## Which of the crystals of space group P2/c has the wanted band gap

Target: a band gap of 3.35 eV, within 0.10 eV. Candidates: 11 crystals of space group P2/c. Each is calculated in turn with PBEsol, using the unnamed plane-wave code.

From earlier calculations, the candidates have the following formation energies:

| candidate | formation energy (eV/atom) |
|---|---|
| LaNbO4 | −3.2078 |
| NbFeO4 | −2.0797 |
| HfTiO4 | −3.3102 |
| NiWO4 | −1.7090 |
| MnWO4 | −1.9850 |
| TaNb2In | 0.1966 |
| MgWSe4 | −0.4191 |
| Ta2Pd5Ir5 | −0.3453 |
| ZrTiO4 | −3.2800 |
| TaInO4 | −2.4135 |
| LuNbO4 | −3.2009 |

For crystals of space group P2/c, a higher formation energy has mostly gone with a smaller band gap in earlier results, and the choice follows this.

1. MgWSe4 is calculated first and gives 0.00 eV.
2. To raise the result, the next crystal has a lower formation energy: LuNbO4, −3.2009 eV/atom, giving 3.36 eV.

With this result the target 3.35 eV is met, and this crystal is the answer.